One candidate at a time, the longitudinal speed of sound of 9 crystals that contain aluminium is calculated with MACE-MPA-0 in MACE 0.3.16 until one comes to 4.4 km/s, within 0.1 km/s.

Earlier calculations give the mean nearest-neighbour distance of each candidate:

| candidate | structure | mean nearest-neighbour distance (Å) |
|---|---|---|
| TiAlIr2 | P4/mmm | 2.67 |
| Al3GaIn2N6 | P1 | 1.95 |
| ZnAl2In2CdO8 | Imm2 | 2.00 |
| Al2CuPt2 | P3m1 | 2.52 |
| InAlSb2 | P-4m2 | 2.74 |
| AlIn5As6 | Cm | 2.59 |
| Al8As4P3N | R3m | 2.27 |
| Al2Co | antifluorite | 2.43 |
| TaAlCu | Imma | 2.59 |

Earlier results for crystals that contain aluminium show that those with a larger mean nearest-neighbour distance mostly have a lower longitudinal speed of sound. This guides the choice. For AlIn5As6, the first candidate, the longitudinal speed of sound comes out as 4.1 km/s. Too low. The next choice is Al2CuPt2, whose mean nearest-neighbour distance is smaller at 2.52 Å. It yields 4.4 km/s. This is the crystal sought, and the search ends.